Locating, among crystals of space group C222, a crystal of given formation energy

Among 8 crystals of space group C222, I looked for one with a formation energy of -2.02 eV/atom within 0.07 eV/atom, calculating the formation energy with LDA in CP2K for one candidate at a time. The following table gives the previously calculated mean nearest-neighbour distance for each candidate.

| candidate | mean nearest-neighbour distance (Å) |
|---|---|
| In6SbAsP4 | 2.568 |
| Al5InSb6 | 2.653 |
| In6AsP5 | 2.536 |
| Si2SnO6 | 1.637 |
| Al6SbAs4P | 2.425 |
| GeC2O6 | 1.411 |
| SiSn | 2.650 |
| Ge2SnO6 | 1.729 |

Earlier results for crystals of space group C222 show that those with a larger mean nearest-neighbour distance mostly have a higher formation energy. I used this trend to guide the choice of candidates.

The search opened with Si2SnO6, which yielded -2.45 eV/atom. That is too low. Moving to a larger mean nearest-neighbour distance, I calculated Al6SbAs4P, whose mean nearest-neighbour distance is 2.425 Å, and found -0.45 eV/atom. A straight line through the last two results puts the target at a mean nearest-neighbour distance of about 1.806 Å. Of the remaining candidates, Ge2SnO6 comes closest, at 1.729 Å, and it gave -1.65 eV/atom. The search did not yield a crystal with the target value of -2.02 eV/atom. From the trend in my results and the rule I followed, the mean nearest-neighbour distance of such a crystal should lie between 1.637 Å and 1.729 Å, but no candidate that I have not yet computed falls there. The closest was Ge2SnO6, with -1.65 eV/atom.